# Adjustment of strain along [100] under uniaxial stress to meet a uniaxial stress specification for SiSn (Imm2)

This memo reports a search for the strain along [100] under uniaxial stress at which SiSn (Imm2) has a uniaxial stress of 1.663 GPa, to within 0.200 GPa. All runs use PET-OMat-S in UPET 0.3.1. Only the following settings can be checked: -2, -1, +1 and +2 %.

At +1 %, the starting point, the result is 0.766 GPa. Current result: too low. It is known that more stretching needs more tensile stress. That points to +2 %, which gives 1.546 GPa. The result meets the target (1.663 GPa) within tolerance. Search complete.